Search over biaxial strain in the (0001) plane for a prescribed in-plane stress of MoSeS (P-6m2)

To identify the biaxial strain in the (0001) plane giving an in-plane stress of -3.4 GPa (tolerance 0.6 GPa) for MoSeS (P-6m2), we performed MACE-MPA-0+D3(BJ) calculations in MACE 0.3.16 at several settings. Runs are available at -2, -1, +1 and +2 % and at no other settings.

The first run, at -2 %, gives -6.2 GPa. The value obtained so far is too low. Since more stretching needs more tensile stress, the next run was made at -1 %, which gives -3.0 GPa. With the target of -3.4 GPa now matched within the tolerance, the search ends after two runs. An interpolation of the results places the exact target of -3.4 GPa at about -1.12 %.